Among 11 crystals of four elements, we look for a minimum direct gap of 1.13 eV. Anything within 0.10 eV will do. The minimum direct gap comes from PBEsol calculations in Quantum ESPRESSO, done for one candidate after another.

The table below lists the formation energy for each candidate. These values come from earlier calculations.

```json
[
  {"candidate": "NaLaZr2O6 (Cm)", "formation energy (eV/atom)": -3.2206},
  {"candidate": "AlGa2As3N6 (Cm)", "formation energy (eV/atom)": -0.1476},
  {"candidate": "SiGe2SnO8 (Imm2)", "formation energy (eV/atom)": -1.9232},
  {"candidate": "La2MgGeO6 (R-3)", "formation energy (eV/atom)": -2.9387},
  {"candidate": "CdCu2SiSe4 (I-4)", "formation energy (eV/atom)": -0.3422},
  {"candidate": "ScGaB2N4 (Cm)", "formation energy (eV/atom)": -0.7642},
  {"candidate": "LiAgSb2F12 (R-3m)", "formation energy (eV/atom)": -2.2256},
  {"candidate": "Al3GaSb3As (Cm)", "formation energy (eV/atom)": -0.1713},
  {"candidate": "Al4In3As4P3 (R3m)", "formation energy (eV/atom)": -0.3316},
  {"candidate": "LiHf2AlO6 (Pmm2)", "formation energy (eV/atom)": -2.9330},
  {"candidate": "Sc2Al2GaP5 (Imm2)", "formation energy (eV/atom)": -0.6426}
]
```

Among crystals of four elements, a higher formation energy mostly goes with a smaller minimum direct gap. This guides our choice. We start with LiHf2AlO6. The result is 2.70 eV. Too high, so the next pick has a higher formation energy. That is SiGe2SnO8, at −1.9232 eV/atom, and it comes out at 1.71 eV. Above the target, so the next candidate should have a higher formation energy. ScGaB2N4, at −0.7642 eV/atom, gives 2.07 eV. Against expectation, ScGaB2N4 moved us away from the target. The formation energy does not settle everything. We continue the search. Since the value exceeds the target, the next candidate should have a higher formation energy. This is AlGa2As3N6, at −0.1476 eV/atom, which yields 1.22 eV. We have found the crystal we were looking for. The search is over.